### Choosing from crystals of three elements by maximum zone-centre phonon frequency without LO shift

Among 13 crystals of three elements, the aim is one with a maximum zone-centre phonon frequency without LO shift of 557.0 cm⁻¹, within 30.0 cm⁻¹. Candidates are calculated one after another with BLYP in SIESTA.

The table gives the known mean atomic mass of each candidate.

| candidate | structure | mean atomic mass (u) |
|---|---|---|
| PbTiO3 | cubic perovskite | 60.6 |
| Ba3MgO | Pm-3m | 90.5 |
| TiGeO4 | F-43m | 30.7 |
| ZnCd3N | Pm-3m | 83.3 |
| Ca3MgO | Pm-3m | 32.1 |
| TiSiO4 | Cmmm | 23.3 |
| Ta6CN2 | P312 | 125.1 |
| W2MoN3 | Amm2 | 84.3 |
| ZnNi3N | Pm-3m | 51.1 |
| TiSiO4 | F-43m | 23.3 |
| Sc3PbB | Pm-3m | 70.6 |
| Mg2FeH6 | Fm-3m | 12.3 |
| CaZrSb2 | R-3m | 93.7 |

Earlier results for crystals of three elements show that those with a higher mean atomic mass mostly have a lower maximum zone-centre phonon frequency without LO shift. I used this to choose the candidates.

1. The search begins with TiSiO4 (Cmmm), whose maximum zone-centre phonon frequency without LO shift is 813.1 cm⁻¹.
2. That is too high, so the next candidate has a higher mean atomic mass: ZnNi3N, at 51.1 u. It gives 575.0 cm⁻¹.

This crystal is the one being sought, so the search ends after two runs.